The aim here is to find the biaxial strain in the (001) plane at which the band gap of MgO (rock salt) equals 4.25 eV to within 0.02 eV. The calculations use PBE as implemented in VASP 6.6.1. Calculations are available only at -1.6, -0.8, 0, +0.8 and +1.6 %.

The initial run is made at 0 % and gives 4.49 eV. The value exceeds the target, but one run alone does not reveal the direction to go. A second run at −1.6 % gives 4.65 eV. A straight line through the last two runs reaches the target at about +2.40 %. The nearest available setting is +1.6 %, which gives 4.26 eV. The value falls within the tolerance, which ends the search after three runs.